Finding the pressure that gives ZrO2 (fluorite) a chosen density

This entry seeks the pressure at which ZrO2 (fluorite) has a density of 6.472 g/cm³. A deviation of 0.010 g/cm³ is accepted. The runs use PBEsol in SIESTA 5.4.2. Each run must use one of the settings 0, 2.5, 5, 7.5 and 10 GPa.

The search starts at 0 GPa. The value there is 6.243 g/cm³. It is known that pressure raises the density. The value reached so far is too low. The next run therefore uses 2.5 GPa. Its result is 6.304 g/cm³.

A straight line through the two latest points reaches the target at roughly 9.4 GPa. The setting 10 GPa comes closest. The run there gives 6.473 g/cm³. The tolerance is met. The search is complete after three runs.